### Finding the biaxial strain in the (0001) plane at which Sc2TiAgN4 (P-6m2) reaches a target density

For Sc2TiAgN4 (P-6m2), we searched for the biaxial strain in the (0001) plane yielding a density of 4.94 g/cm³ within 0.01 g/cm³, with each run calculated at the PBEsol level in VASP. Runs can be carried out only at -1.5, -1, -0.5 and 0 %, with no intermediate settings.

A first calculation at -1.5 % gives a value of 5.00 g/cm³. So far the value is too high. It is known that stretching a crystal usually lowers its density, and the search therefore continues with -0.5 %, for which we obtain 4.94 g/cm³. The target is met at -0.5 %, where we obtain 4.94 g/cm³, after a total of two runs.